Which of these 13 crystals that contain scandium has a minimum direct gap of 2.7 eV, within 0.1 eV? We calculate the minimum direct gap with RPBE in VASP, one candidate at a time.

The following table gives the mean nearest-neighbour distance for each candidate, as obtained in earlier calculations.

```
candidate  structure  mean nearest-neighbour distance (Å)
Sc5GaN6         P2/m                                2.238
YScN2         P4/mmm                                2.378
ScAlN2        P4/mmm                                2.179
ScZnAlC2       P-4m2                                2.242
ScAlN2          Pmmn                                2.100
ScVSi2O8       I-4m2                                1.714
LuScAl2O6      I-42m                                1.954
ScAl2BiO6      I-42m                                1.997
ScFe2BiO6         R3                                2.030
ScAl2InN4        R3m                                2.165
Sc2SeO2       I4/mmm                                2.320
ScGaN2          R-3m                                2.205
Sc3In2N5      I4/mmm                                2.269
```

Earlier results for crystals that contain scandium show that those with a larger mean nearest-neighbour distance mostly have a smaller minimum direct gap. We use this to guide the choice. We begin with ScZnAlC2, which gives 0.7 eV. Since we are below the target, we move to a smaller mean nearest-neighbour distance. The candidate is ScAl2BiO6 (1.997 Å), and it gives 2.6 eV. This crystal is the one we were looking for, since its result lies within the tolerance of the target.